At which biaxial strain in the (001) plane does the strain normal to the plane of AlP (zinc blende) reach −0.6 %, within 0.1 %? This is answered with GFN1-xTB calculations in tblite. The available settings are limited to -1, -0.5, +0.5 and +1 %.

The search begins at +1 %, with a result of −1.0 %. A crystal that is stretched in a plane usually gets thinner across it. With the value too low, the next run uses +0.5 % and gives −0.5 %. This meets the target of −0.6 % within tolerance, so no further runs are needed. By interpolation, the value −0.6 % is reached at about +0.600 %.